# Biaxial strain in the (001) plane as a control on the in-plane stress of AlGa5P6 (C222)

We ask at which biaxial strain in the (001) plane the in-plane stress of AlGa5P6 (C222) reaches -3.8 GPa, within 0.3 GPa, and answer with PBEsol+D3(BJ) calculations in GPAW. Runs are available at -2.4, -1.2, +1.2 and +2.4 % and at no other setting, so the answer must be one of these.

A first calculation at -1.2 % gives -1.7 GPa. So far the result is too high. We know that more stretching needs more tensile stress. This points us to -2.4 %, and the run there gives -3.6 GPa. This result meets the target within the tolerance, and the search ends.